Screening sheets that contain platinum by ionisation energy

Which of 11 sheets that contain platinum has an ionisation energy of 5.39 eV, within 0.07 eV? To find out, I calculated the ionisation energy of the candidates one at a time with rev-vdW-DF2 in VASP 6.6.1. The table below lists the band gap of each candidate, as known from earlier calculations.

| candidate | form | band gap (eV) |
|---|---|---|
| PtSeS | 4 layers | 0.18 |
| Pt2Se3S | 2 layers | 0.34 |
| ZnPtO2 | 2 layers | 0.70 |
| PtO2 | 4 layers | 1.33 |
| NiPtO4 | single layer | 0.55 |
| MnPtS4 | single layer | 0.50 |
| PtSn2S6 | 2 layers | 1.40 |
| PtSe2 | single layer | 1.28 |
| Pt3Se4S2 | 2 layers | 0.47 |
| Pt2SnS6 | 2 layers | 1.24 |
| PtSnS4 | 3 layers | 0.86 |

The search was guided by a trend seen in earlier results for sheets that contain platinum, namely that a larger band gap mostly comes with a higher ionisation energy.

The first calculation, for PtSe2, gave 5.86 eV. As the value was too high, I moved to PtSnS4, whose band gap of 0.86 eV is smaller. It gave 6.17 eV. Contrary to the rule of thumb, PtSnS4 moved the result away from the target. The band gap clearly does not decide the matter alone, and the search went on. To bring the value down, the next crystal needed a smaller band gap. I took Pt2Se3S, with 0.34 eV, and the result was 5.25 eV. A linear estimate from the last two results gives a band gap of about 0.42 eV. The closest remaining candidate is Pt3Se4S2, with 0.47 eV, which gave 5.36 eV. This crystal is therefore the one sought, found after four runs.